Dependence of the band gap of AlGa3O6 (Cm) on biaxial strain in the (010) plane

At which biaxial strain in the (010) plane does the band gap of AlGa3O6 (Cm) come to 4.657 eV, within 0.008 eV? The question is addressed by calculations with HSE06@PBE, carried out in GPAW. The calculations start from structures previously relaxed with PBEsol. Calculations are available only at -1.5, -1, -0.5 and 0 %, so the question can be answered only for these settings.

The first run, at 0 %, gives 4.486 eV. Because the opening run at the extreme end of the range already produced a value below the target, the search could move in one direction only. At -1 % the result was 4.614 eV. According to a linear estimate from the last two runs, the target lies at about -1.34 %. A run at the nearest available setting, -1.5 %, gives 4.654 eV. In total three runs were needed, as this result falls within the tolerance.